### Finding the biaxial strain in the (001) plane at which ZrNbPb2O6 (P4/mmm) reaches a target volume per atom

The task is to tune the biaxial strain in the (001) plane for ZrNbPb2O6 (P4/mmm) until its volume per atom is 13.7 Å³, give or take 0.1 Å³. Each run is an r2SCAN calculation in VASP. The setting is limited to a fixed set. It can take -1, 0, +1 and +2 %, and nothing in between.

The search begins at 0 %, where the value is 13.9 Å³.

So far the value is too high. Physics helps here: stretching a crystal usually gives it more volume. The next run therefore uses -1 % and gives 13.7 Å³.

This is within the tolerance. The search ends after two runs.